Calculations with rSCAN in VASP 6.6.1 were performed for one candidate at a time, in order to identify among 10 films that contain oxygen one whose electron affinity is 2.525 eV, within 0.100 eV. The crystal structures had previously been relaxed with PBEsol.

The following table gives the band gap of the candidates, taken from earlier calculations.

| candidate | crystal structure | film | band gap (eV) |
|---|---|---|---|
| SiGeO4(010) | Cmmm | 15.3 Å | 2.678 |
| Sc2SnSe2O3(001) | – | 10 Å, Se at the surface | 0.213 |
| HfWO4(100) | P2_1 | 9.8 Å | 0.443 |
| CsRbCu2O4(010) | Amm2 | 10.2 Å | 0.830 |
| Ca2MgO3(001) | – | 14 Å, Mg at the surface | 3.485 |
| Bi2O3(010) | P2_1/c | 8.1 Å | 2.748 |
| TiO2(010) | Pbca | 13.8 Å | 2.672 |
| Ga3InO6(100) | – | 12 Å, In at the surface | 2.704 |
| SnO2(100) | P4_2/mnm | 11.9 Å | 1.931 |
| CaO(001) | – | 14 Å, Ca at the surface | 3.424 |

Earlier results for films that contain oxygen show that those with a larger band gap mostly have a smaller electron affinity. This relation was used to guide the choice of candidates. The calculation for HfWO4(100), taken first, gave 4.361 eV. A crystal with a larger band gap was needed after this high value, and SnO2(100), at 1.931 eV, was calculated, giving 6.591 eV. The calculation for SnO2(100) contradicted the rule of thumb by moving away from the target. Other factors besides the band gap are therefore involved, and the search was continued. As the value exceeded the target, CaO(001), whose band gap is larger at 3.424 eV, was calculated next and gave 0.910 eV. A straight line through the last two results places the target at a band gap of about 3.000 eV. Of the remaining candidates, Bi2O3(010) comes nearest (2.748 eV), and it gave 2.567 eV. Since the result corresponds to the target of 2.525 eV, this crystal was taken as the one sought.